Screening crystals of three elements for a target effective electron mass

Among 10 crystals of three elements, one was sought whose effective electron mass came to 0.6 mₑ, to within 0.1 mₑ. The candidates were calculated one by one with PBEsol, using Quantum ESPRESSO. Previous calculations supplied the minimum direct gap of all candidates, which are set out in the following table.

| candidate | structure | minimum direct gap (eV) |
|---|---|---|
| CaCo2Se4 | spinel | 0.65 |
| Be4CdS5 | R3m | 1.83 |
| AlInAs2 | F-43m | 0.58 |
| K3BrO | Pm-3m | 0.93 |
| Ag2ICl | P3m1 | 0.81 |
| B3AsP2 | Pmm2 | 1.15 |
| Cs2GeCl6 | Fm-3m | 2.16 |
| Y5InN6 | P2/m | 0.56 |
| NaScO2 | R-3m | 4.72 |
| GaAuS2 | R-3m | 1.31 |

In choosing among the candidates, use was made of earlier results for crystals of three elements: those with a larger minimum direct gap had mostly shown a larger effective electron mass.

1. A first calculation, for CaCo2Se4, gave an effective electron mass of 0.4 mₑ.
2. The value lay below the target. The next candidate therefore had a larger minimum direct gap: GaAuS2, with 1.31 eV, which gave 0.2 mₑ.
3. Against expectation, the result for GaAuS2 lay further from the target, showing that the minimum direct gap was not all that counted. Further candidates followed. As the value was below the target, Cs2GeCl6 was calculated next, having a larger minimum direct gap, 2.16 eV. It gave 0.6 mₑ.

The crystal examined last was accordingly the one being looked for.